For GaP (zinc blende), the thickness of a film with (110) faces giving a minimum direct gap of 2.444 eV within 0.010 eV is sought by calculation (HSE06@PBE, GPAW 26.7.0). The structures used here were first relaxed with PBEsol. The calculations can be done at 3.8, 7.7, 11.5 and 15.4 Å and at no other settings.

At 3.8 Å the first run gives 2.833 eV.

The starting setting was the end of the available range, and its value was too high. The search can move in one direction only. Next: 11.5 Å, giving 2.440 eV.

That meets the target 2.444 eV within tolerance. Search stopped after two runs.